The aim of this part is to find the share of Te replaced by Se at which the lattice parameter a of SrTe (rock salt) reaches 6.33 Å, to within 0.02 Å, using PBE calculations in CP2K 2026.2. Only the settings 0, 25, 50, 75 and 100 % were available for the runs.

I started with a run at 75 %, which gives 6.44 Å. The result is above the target, but with only one run it is not clear in which direction to change the setting, so I ran a second calculation at 25 %, giving 6.62 Å.

Because the last step was in the wrong direction, 100 %, on the opposite side, was tried next, and it gives 6.33 Å. This value is sufficiently close to the target, and so no further runs were needed.